### Search over the thickness of a film with (11-20) faces for a target minimum direct gap of Zn2Cd2Te3Se (R3m)

We searched for the thickness of a film with (11-20) faces that brought the minimum direct gap of Zn2Cd2Te3Se (R3m) to 1.28 eV, within 0.04 eV, using PBE calculations performed with the unnamed code. The grid of settings comprised 4.4, 6.7, 8.9 and 11.1 Å only.

At 6.7 Å, the initial calculation yielded 1.51 eV. The value was too high. To establish which way to proceed, a second run was carried out at 11.1 Å, with the result 1.27 eV. This agreed with the target of 1.28 eV within the tolerance, and no more runs were needed after two runs.